**Finding the strain along [100] under uniaxial stress at which BaMgTe2O7 (Ama2) reaches a target band gap**

The question here is the strain along [100] under uniaxial stress at which the band gap of BaMgTe2O7 (Ama2) comes to 2.918 eV, within 0.008 eV. It is answered by calculations with LAK in VASP. The crystal structures had been relaxed beforehand with r2SCAN. Calculations can be done at -3, -1.5, 0, +1.5 and +3 % and at no other setting.

The search begins at 0 %, with a result of 2.974 eV. The value is too high. Since a single run does not show the direction, a second one follows at +3 % and gives 2.853 eV. A straight line through the two latest results crosses the target near +1.4 %. The closest available setting is +1.5 %, and it yields 2.919 eV. This agrees with 2.918 eV to within the tolerance, and the search is complete.